The task is to find the strain along [001] under uniaxial stress that brings the phonon-limited electron mobility at 300 K across the stress of CaSe (rock salt) to 72.07 cm²/(V s) within 0.80 cm²/(V s). I use PBEsol in Quantum ESPRESSO for each run. The mobility also draws on other calculations: HSE06 bands from VASP, and GGA electron–phonon couplings from Quantum ESPRESSO. The settings available to me are 0, +1, +2 and +3 %, and nothing in between.

At 0 % I obtain 74.58 cm²/(V s). Starting from the extreme setting gave a value that is too high, so I move inward to +1 %. The result is 70.49 cm²/(V s). Between the neighbouring settings 0 % and +1 % the result passes the target of 72.07 cm²/(V s), but neither comes close enough. The nearest is +1 % at 70.49 cm²/(V s). Interpolating linearly, I estimate the target would be reached at about +0.6 %.